For CdSnTe2 (P-6m2), the pressure is sought at which a lattice parameter a of 4.37 Å is obtained, with a tolerance of 0.04 Å. All runs were carried out with rev-vdW-DF2 in VASP 6.6.1. The settings accessible to the calculations are restricted to 0, 2, 4 and 6 GPa.

Starting at 4 GPa, the calculation yields 4.23 Å. It is known that pressure usually shortens the lattice parameters. With the value so far too low, 2 GPa was therefore calculated next, giving 4.37 Å. This is within the tolerance of the target, 4.37 Å, and the search was ended after two runs.